The aim is to find, among 10 films that contain zinc, one with an ionisation energy of 6.58 eV, to within 0.08 eV. Candidates are calculated one after another with PBE0@PBE, using GPAW. All structures used here come from an earlier relaxation with PBEsol. The band gap of each candidate is known from earlier calculations:

```
candidate,crystal structure,film,band gap (eV)
CdZnS2(11-20),P3m1,3.9 Å,4.49
Zn2SeS(10-10),P6_3mc,10.1 Å,3.46
Mg3Zn2O5(001),Immm,7.5 Å,3.38
ZnGeP2(110),I-42d,5.8 Å,1.42
Mg2ZnO3(001),I4/mmm,6.3 Å,4.68
ZnSe(11-20),wurtzite,7.9 Å,3.91
ZnSe2(110),Pa-3,6.6 Å,2.40
Zn3SbP5(001),–,"14 Å, Sb at the surface",2.62
Mg2ZnGeO4(110),–,"8 Å, Ge at the surface",3.68
MgZn4S5(100),I-4,4.3 Å,3.99
```

Among films that contain zinc, a larger band gap has mostly gone with a higher ionisation energy in earlier results. The search uses this to pick candidates.

We start with CdZnS2(11-20). Its ionisation energy comes out as 7.40 eV. That is above the target, so the next candidate has a smaller band gap: Zn2SeS(10-10), at 3.46 eV. It gives 6.62 eV. Since this lies within the tolerance, the search ends with this crystal.